### Matching a target minimum direct gap among crystals of space group R3 that contain oxygen

Target: a minimum direct gap of 1.539 eV, within 0.100 eV. Candidates: 10 crystals of space group R3 that contain oxygen. Method: PW91 in SIESTA 5.4.2, one calculation per candidate. The structures used here had been relaxed beforehand with a different method, PBE.

For every candidate, the mean atomic mass is known in advance, as the table shows.

| candidate | mean atomic mass (u) |
|---|---|
| Li2TaNbO6 | 38.4 |
| Fe2SnPbO6 | 53.4 |
| AlGa2InO6 | 37.7 |
| Sc2AlGaO6 | 28.3 |
| Li2NbSbO6 | 32.5 |
| TiFe2PbO6 | 46.3 |
| Li2NbBiO6 | 41.2 |
| LaSc2AlO6 | 35.2 |
| Sc2AlInO6 | 32.8 |
| In3BiO6 | 64.9 |

Among crystals of space group R3 that contain oxygen, a higher mean atomic mass has mostly gone with a smaller minimum direct gap in earlier results. That is used here to pick candidates. We start with Sc2AlGaO6. Its minimum direct gap comes out at 4.503 eV. Too high, so the next pick has a higher mean atomic mass. That is Fe2SnPbO6, at 53.4 u, and it comes out at 0.649 eV. Using a linear estimate, a mean atomic mass of about 47.6 u should hit the target. The best match left is TiFe2PbO6, with 46.3 u, and its result is 0.910 eV. A linear estimate from the last two results points to a mean atomic mass of about 29.2 u. The closest remaining candidate is Li2NbSbO6 (32.5 u), which gives 2.893 eV. Joining the last two results with a straight line suggests a mean atomic mass near 41.9 u. Among those left, Li2NbBiO6 is nearest with 41.2 u. It comes out at 1.513 eV. That is a match, which ends the search after five runs.